We want a crystal with a refractive index of 2.457, to within 0.050, from a list of 11 crystals of space group C2. The calculations, with PBEsol in the unnamed plane-wave code, go one candidate at a time. Earlier calculations already provide the band gap of each candidate, as listed below.

```
candidate,band gap (eV)
B3BiO6,3.907
MgZn3Se2S2,1.878
GeSn3S8,1.859
Al2Ga3InP6,1.457
Na3LiH8N4,2.041
Be2Cd2Te3Se,1.542
GaPSe2S2,1.516
Li2Nb2N3F3,1.512
Cu2B2SeS3,1.454
Al3Ga2P5,1.465
InPSe2S2,1.620
```

Previous results for crystals of space group C2 point to a pattern. Those with a larger band gap tend to have a lower refractive index, and this pattern steers the search.

The first candidate is InPSe2S2, whose refractive index comes out at 2.641.

Too high, so we move to a larger band gap. The choice is MgZn3Se2S2, whose band gap is 1.878 eV, and its result is 2.466.

That result lies within the tolerance, which makes this crystal the one being sought. The search ends after two runs.